**Finding a crystal with a given minimum direct gap among crystals of three elements**

The task: among 11 crystals of three elements, find one with a minimum direct gap of 2.558 eV, give or take 0.100 eV. Each candidate is calculated separately with LDA (VWN), using FLEUR MaX-R8.1. Before these calculations, the crystal structures had been relaxed with r2SCAN. Each candidate's mean atomic mass is known in advance and listed here.

\begin{tabular}{lr}
\hline
candidate & mean atomic mass (u) \\
\hline
CsGeI3 (cubic perovskite) & 117.25 \\
MgZnO2 (Pmmn) & 30.42 \\
Ga3As2P (Cc) & 65.00 \\
KTaO2 (P6\_3/mmc) & 63.01 \\
BeCd2Se3 (P3m1) & 78.46 \\
Pb6SeS5 (C2/m) & 123.54 \\
NbBO4 (I4\_1/amd) & 27.95 \\
KCdP (P4/nmm) & 60.83 \\
HfZnO3 (R-3) & 58.37 \\
AlCuO2 (P6\_3/mmc) & 30.63 \\
AlInP2 (P-4m2) & 50.94 \\
\hline
\end{tabular}

This trend holds for crystals of three elements in earlier results: a higher mean atomic mass mostly comes with a smaller minimum direct gap. It helps us decide which candidate to try.

Our first calculation is for CsGeI3, and it gives a minimum direct gap of 0.555 eV.

Being below the target, the result points to a lower mean atomic mass. For Ga3As2P (mean atomic mass 65.00 u), the calculation gave 0.679 eV.

This is too low, so a crystal with a lower mean atomic mass is chosen next: NbBO4, with a mean atomic mass of 27.95 u. It gives 2.712 eV.

The last two results define a straight line that meets the target at a mean atomic mass of around 30.76 u. The nearest remaining crystal is AlCuO2 (30.63 u), which gives 2.524 eV.

The result is close enough, so the search can stop here with this crystal.